Selection from crystals that contain calcium for a given formation energy

Goal: among 11 crystals that contain calcium, one with a formation energy of -0.646 eV/atom, within 0.100 eV/atom. Candidates run one by one with r2SCAN in VASP 6.6.1. The mean nearest-neighbour distance of each candidate is known from earlier calculations.

| candidate | structure | mean nearest-neighbour distance (Å) |
|---|---|---|
| CaMgC2O6 | R-3 | 1.48 |
| Ca2La | cubic Laves | 3.81 |
| Sr7CaIn2Bi2 | Fmm2 | 3.37 |
| Ca4SnAs | I4mm | 3.11 |
| Ca2HfO4 | Pbam | 2.16 |
| Ca6Sb3Br2Cl | P31m | 2.96 |
| CaHf2PbO6 | I-42m | 2.17 |
| CaBe2Ge2 | P4/nmm | 2.49 |
| Sr3Ca5In2Bi2 | Fmm2 | 3.27 |
| SrCa2Te3 | C2/m | 3.22 |
| CaZrHfPbO6 | F-43m | 2.22 |

In earlier results for crystals that contain calcium, the formation energy is mostly higher when the mean nearest-neighbour distance is larger. This is used to pick candidates. Ca2La first: 0.264 eV/atom. The result is too high, so Sr7CaIn2Bi2 follows, its mean nearest-neighbour distance smaller at 3.37 Å. Result -0.631 eV/atom. This crystal meets the target of -0.646 eV/atom within tolerance. Search ends.